To locate the biaxial strain in the (001) plane that brings the volume per atom of ZrNbCN (P4mm) to 11.2 Å³ (tolerance 0.1 Å³), we carried out a series of PET-OMAD-S calculations with UPET 0.3.1. Calculations are available only at the following settings: -3, -1.5, 0, +1.5 and +3 %.

The search started at 0 % with a result of 11.5 Å³.

Because stretching a crystal usually gives it more volume, a value that is too high indicates on which side the target lies. The next run was therefore made at −1.5 % and yielded 11.2 Å³.

The tolerance is thus satisfied, and the search terminates after two runs.